**Selecting from crystals of three elements by transverse speed of sound**

Among 11 crystals of three elements, one with a transverse speed of sound of 1.499 km/s (tolerance 0.100 km/s) is sought. The transverse speed of sound is calculated candidate by candidate using vdW-DF3-opt2 in Quantum ESPRESSO.

The candidates and their volume per atom, taken from earlier calculations, are shown below.

```
candidate	volume per atom (Å³)
TiPtGe (half-Heusler)	17.511
ZnCuO2 (P4/mmm)	9.595
Zn3CdO4 (Pm-3m)	10.908
Y3MgO (Pm-3m)	22.107
HgCdSe2 (P-4m2)	29.469
ScAlO3 (R3c)	9.882
Ca3SnSe4 (Pm-3m)	25.900
Zr2CN (P4/mmm)	12.432
GaAgTe2 (P-4m2)	30.929
InNiSb (half-Heusler)	20.278
GaAgSe2 (P-4m2)	24.999
```

For crystals of three elements, previous results suggest that the transverse speed of sound is mostly lower when the volume per atom is larger, and the candidates are chosen with this in mind.

1. First, Zn3CdO4 is calculated: 2.859 km/s.
2. This is too high, so a crystal with a larger volume per atom is tried next: InNiSb, whose volume per atom is 20.278 Å³. It gives 2.031 km/s.
3. Drawing a straight line through the two latest results gives a volume per atom of about 26.298 Å³. Ca3SnSe4, with 25.900 Å³, is the nearest of those remaining and gives 2.695 km/s.
4. Ca3SnSe4 goes against the expected trend, moving the result away from the target. Other factors besides the volume per atom must matter. As the result is too high, the search moves to a larger volume per atom, choosing GaAgTe2 (30.929 Å³). This gives 1.548 km/s.

That matches the target of 1.499 km/s, and the search stops after four runs.